Search over share of Ca replaced by Li for Ca (fcc). Target density of states near the Fermi level: 0.92 states/eV per atom within 0.03 states/eV per atom. Each run is a PBEsol calculation in Quantum ESPRESSO. Calculations can be done for 0, 25, 50, 75 and 100 % and for no other settings.

Run 1, at 0 %: 1.17 states/eV per atom. Run one was at an extreme setting. The value was above the target. Only one direction is left to search. 25 % was tried next. Result: 1.02 states/eV per atom. A straight line through the last two runs reaches the target at about 42 %. The nearest available setting is 50 %. It gives 0.91 states/eV per atom. This lies within the tolerance. The search ends.